## Tuning the in-plane stress of In4SbAsP2 (P-4m2) by means of the biaxial strain in the (001) plane

The aim here is to find the biaxial strain in the (001) plane at which In4SbAsP2 (P-4m2) has an in-plane stress of -1.2 GPa, within 0.1 GPa, using PW91 calculations in GPAW. Calculations can be carried out only at -1.5, -0.75, +0.75 and +1.5 %, so any answer is restricted to these settings.

A first calculation at -0.75 % returns -0.6 GPa.

Because more stretching needs more tensile stress and the current value is too high, the workflow selects -1.5 % as the next setting. It returns -1.1 GPa. With -1.1 GPa at -1.5 %, the target of -1.2 GPa is met and the search stops after two runs.